**Screening crystals with the wurtzite structure by volume per atom**

The aim is to find, among 15 crystals with the wurtzite structure, a crystal whose volume per atom is 20.323 Å³ within 0.900 Å³. We use SCAN in VASP and calculate one candidate at a time. We already know the mean atomic mass of all candidates. It is listed here.

| candidate | mean atomic mass (u) |
|---|---|
| SiC | 20.0 |
| GeSn | 95.7 |
| SnC | 65.4 |
| AgCl | 71.7 |
| LiI | 66.9 |
| GaN | 41.9 |
| ZnO | 40.7 |
| BeTe | 68.3 |
| SiGe | 50.4 |
| ZnS | 48.7 |
| AlN | 20.5 |
| MgTe | 76.0 |
| VN | 32.5 |
| InN | 64.4 |
| GaP | 50.3 |

In earlier results for crystals with the wurtzite structure, a higher mean atomic mass usually came with a larger volume per atom. The search makes use of this.

1. Our first choice is SiC, with a result of 10.299 Å³.
2. We need a higher value, so we choose GaP with its higher mean atomic mass of 50.3 u. It gives 20.217 Å³.

This crystal is the one we were looking for.